# Searching crystals of space group Imm2 that contain phosphorus for a given minimum optical phonon frequency

Candidates: 13 crystals of space group Imm2 that contain phosphorus. Target minimum optical phonon frequency: 100.16 cm⁻¹, within 5.00 cm⁻¹. Method: MACE-MPA-0 in MACE, one candidate at a time.

Known values of the bulk modulus, from earlier calculations, are as follows:

```
candidate   bulk modulus (GPa)
In7Sb4P3                 49.10
Al5As4P                  87.16
TaVP2                   201.86
B3SbAsP                 155.44
AlIn2As2P                66.95
Al3Ga2AsP4               88.52
Ga2In3P5                 72.93
Al4GaP5                  92.46
Al3BiAsP                 66.29
In3SbPN                  66.05
Ga3BiAsP                 56.02
In3BiAsP                 48.60
VCrP2                   163.64
```

Earlier results cover crystals of space group Imm2 that contain phosphorus. In these, the minimum optical phonon frequency is mostly higher where the bulk modulus is higher. The search uses this as a guide. Al5As4P is calculated first. It gives 78.01 cm⁻¹. The value lies below the target. A candidate with a higher bulk modulus is needed. Al3Ga2AsP4, at 88.52 GPa, gives 79.78 cm⁻¹. This undershoots. The search turns to Al4GaP5, whose bulk modulus is higher at 92.46 GPa. The result is 88.55 cm⁻¹. The result is too low. Next is B3SbAsP, with a higher bulk modulus (155.44 GPa). It gives 118.42 cm⁻¹. The search ends without a match. Based on the results so far and the rule that guided the search, the wanted crystal should have a bulk modulus between 92.46 GPa and 155.44 GPa. No untried candidate falls in that range. The closest result was that of Al4GaP5, at 88.55 cm⁻¹.